### Screening crystals of space group P3m1 that contain nitrogen for a target mean nearest-neighbour distance

Among 13 crystals of space group P3m1 that contain nitrogen, the task is to find a crystal whose mean nearest-neighbour distance is 1.8386 Å to within 0.0200 Å. The mean nearest-neighbour distance is calculated with PET-OMat-S, in UPET 0.3.1, candidate by candidate. The mean atomic mass of each candidate is already known and is listed below.

| candidate | mean atomic mass (u) |
|---|---|
| MgSiN2 | 20.1 |
| TaMoN | 97.0 |
| TiNbN2 | 42.2 |
| Sc4AlGa3N8 | 33.0 |
| Sc3In4BN8 | 44.8 |
| TiTa2NbN4 | 69.8 |
| Hf3Cr3CN5 | 64.5 |
| ZrCrCN | 42.3 |
| TaW2MoCN3 | 87.3 |
| TaRuCN | 77.0 |
| YAlBN3 | 28.1 |
| AlGaPN | 35.4 |
| WMo3N4 | 66.0 |

For crystals of space group P3m1 that contain nitrogen, earlier data link a higher mean atomic mass to a larger mean nearest-neighbour distance in most cases, and this steers the selection.

The search starts with TaRuCN, which gives 2.1217 Å. Too high, so the search moves to a lower mean atomic mass and takes YAlBN3, with 28.1 u. The result is 1.7972 Å. Drawing a straight line through the last two points gives a mean atomic mass of roughly 34.3 u. Nearest among the rest is AlGaPN (35.4 u), yielding 2.0823 Å. The straight line through the two latest results meets the target at a mean atomic mass near 29.2 u. The next candidate, Sc4AlGa3N8 (33.0 u), returns 2.0088 Å. Search closed without a match. On the results so far and the rule guiding the search, the wanted crystal should have a mean atomic mass between 28.1 u and 33.0 u, but none of the untried candidates falls within that range. The nearest result was that of YAlBN3, at 1.7972 Å.